This entry looks for the strain along [100] under uniaxial stress at which Al2GaInO6 (Cm) has a volume per atom of 10.71 Å³, within 0.01 Å³. The runs use PBEsol in VASP 6.6.1. Only -3, -2, -1 and 0 % can be used as settings.

Starting at 0 % gives a value of 10.83 Å³. So far the result is too high. Since stretching a crystal usually gives it more volume, the search moves to -1 %. The value there is 10.78 Å³. A linear estimate from the last two runs puts the target near -2.4 %. The run is made at -2 %, the closest available setting. The result is 10.73 Å³. The last step went the right way but not far enough. The next run is at -3 %, further on. It gives 10.68 Å³. Between -3 % and -2 % there is no further setting. The target of 10.71 Å³ lies between their two results. Each misses it by more than the tolerance. The closer is -2 %, giving 10.73 Å³. A linear estimate places the target near -2.4 %.